The question is which of 12 crystals of space group P1 has a Debye temperature within 20.0 K of 615.4 K. PET-OMat-S calculations in UPET are done for one candidate at a time. The table below lists the mean nearest-neighbour distance of each candidate, taken from earlier calculations.

```
candidate      mean nearest-neighbour distance (Å)
ZnCd6HgSe8                                  2.6263
Al2TeSe2                                    2.4362
In4As2PN                                    2.4145
HfTiV2O8                                    1.9119
TaNb2W3                                     2.7668
Ni2PtRuSi2Ge2                               2.3753
Fe4Sb3AsS4                                  2.3007
ZnAg2HgAs2S6                                2.3644
PtPb3P2                                     2.5548
Li2AlGa2Ge                                  2.6340
Mg2AsP7                                     2.2956
YSc2InN4                                    2.2732
```

Among crystals of space group P1, a larger mean nearest-neighbour distance has mostly gone together with a lower Debye temperature in earlier results, and the choice was made accordingly. The search begins with Mg2AsP7, which gives 404.3 K. Too low a value calls for a smaller mean nearest-neighbour distance. The next candidate, HfTiV2O8 with 1.9119 Å, gives 611.6 K. Since the result agrees with 615.4 K, this crystal is the one that was looked for.